### Search over biaxial strain in the (001) plane for a target volume per atom in HfTi3Si4 (P2_1/m)

Task: find the biaxial strain in the (001) plane at which the volume per atom of HfTi3Si4 (P2_1/m) reaches 15.9 Å³, within 0.1 Å³. Calculations use PBE in VASP. The available settings are limited to -1.5, 0, +1.5 and +3 %, and no runs are possible in between.

A first run at 0 % gives a value of 15.5 Å³. The result so far is too low, and stretching a crystal usually gives it more volume. On that basis the search continues with +3 %, which returns 16.2 Å³.

A straight line through the last two runs reaches the target at about +1.7 %. The nearest available setting, +1.5 %, gives 15.9 Å³. This is within tolerance of the target, and the search ends.